Here we search 13 crystals of three elements for an effective electron mass of 0.402 mₑ within 0.020 mₑ. We run RPBE+D3 calculations in GPAW, one candidate after the other. Keep in mind that the structures were not relaxed with the same method: the relaxation was done with PBE.

The following table gives the band gap for each candidate, as obtained in earlier calculations.

| candidate | structure | band gap (eV) |
|---|---|---|
| GaBiO4 | P3_121 | 1.11 |
| MgZnSe2 | P3m1 | 1.72 |
| KSrCl3 | P4/mbm | 5.02 |
| Al5GaN6 | P31m | 3.67 |
| KSrBr3 | P4/mbm | 4.25 |
| AlGa3S6 | Cm | 1.23 |
| GaAsO4 | P3_121 | 3.23 |
| AlGa2P3 | P6_3mc | 1.54 |
| Li2AgF3 | P6_3/mcm | 1.83 |
| SnSiO4 | P2_1 | 2.60 |
| AlGa3Se6 | Cm | 0.81 |
| AlGa2As3 | P6_3mc | 0.66 |
| AlGa2N3 | P6_3mc | 2.45 |

For crystals of three elements, earlier results give a useful rule: the band gap and the effective electron mass mostly rise together, so a larger band gap points to a larger effective electron mass. We let this guide the search. Our first calculation is for Al5GaN6, with a result of 0.283 mₑ. To bring the result up, we pick a crystal with a larger band gap, namely KSrBr3 at 4.25 eV. The calculation gives 0.407 mₑ. This crystal meets the target of 0.402 mₑ within the tolerance, so it is the one we were looking for. The search took two runs.